# Selecting from crystals of three elements by band gap

Using r2SCAN in the unnamed code, candidates from 14 crystals of three elements are calculated one after another until one has a band gap of 2.63 eV, within 0.20 eV.

Known mean atomic masses of the candidates:

```
candidate	mean atomic mass (u)
LaCuTe2 (R-3m)	114.4
LiGaO2 (R-3m)	27.2
K2MoO4 (C2/m)	34.0
ScTl2Co3 (P6/mmm)	105.1
Ge2CN4 (Pm)	30.5
BaTiO3 (Pm)	46.6
TiCo3H (Pm-3m)	45.1
B3AsN2 (I-4m2)	22.6
CaZrN2 (R-3m)	39.8
BaCa3F8 (Cmmm)	34.1
CsGeBr3 (Pm-3m)	89.1
Ga3AlN4 (Cmc2_1)	36.5
HfSi3O8 (Pmm2)	32.6
BaCaS2 (P4/mmm)	60.4
```

Earlier results for crystals of three elements show that those with a higher mean atomic mass mostly have a smaller band gap. This guides the choice here.

1. First: CsGeBr3, with a band gap of 0.71 eV.
2. Below the target. A lower mean atomic mass is tried with BaCaS2 (60.4 u), which gives 2.60 eV.

This is the crystal the search was for, and no further candidate is checked.